# The share of B replaced by Ga at which Fe2B (I4/mcm) reaches the wanted lattice parameter a

Our aim was to tune the share of B replaced by Ga until the lattice parameter a of Fe2B (I4/mcm) came within 0.0090 Å of 5.1172 Å. All runs were done in UPET 0.3.1 with PET-OMat-S. Only the settings 0, 6.25, 12.5 and 25 % were possible for the runs.

The first run, at 25 %, gives 5.2450 Å. The value from the first run, at the extreme setting, was too high. With only one direction left to go, we moved on to 12.5 %. This run gave 5.1783 Å. A linear estimate based on the last two runs gives about 1.0 %. We ran 0 %, as close to that as possible, and obtained 5.0719 Å. Drawing a straight line through the last two results puts the target near 5.3 %, so we ran the closest available setting, 6.25 %, and got 5.1208 Å. This meets the target of 5.1172 Å within the tolerance, which ends the search.

All of the runs described so far are summarised in the table below, in the order in which they were made.

<table>
<tr><th>share replaced (%)</th><th>a (Å)</th></tr>
<tr><td>25</td><td>5.2450</td></tr>
<tr><td>12.5</td><td>5.1783</td></tr>
<tr><td>0</td><td>5.0719</td></tr>
<tr><td>6.25</td><td>5.1208</td></tr>
</table>